Finding the share of S replaced by Te that gives SiS2 (I-42d) a chosen formation energy

At what share of S replaced by Te does the formation energy of SiS2 (I-42d) reach −0.1672 eV/atom, to within 0.0300 eV/atom? We answer this with calculations using PBE in VASP 6.6.1. Only the settings 0, 25, 50, 75 and 100 % are open to calculation, and no values in between can be tried.

The search opens with a run at 25 %, which gives −0.4575 eV/atom. We are below the target, and one run cannot show the way. A second run, at 0 %, gives −0.6283 eV/atom. By a straight-line estimate from the two latest runs, we need about 67 %. The closest setting is 75 %, which gives −0.1698 eV/atom. This meets the tolerance, and no further runs are needed.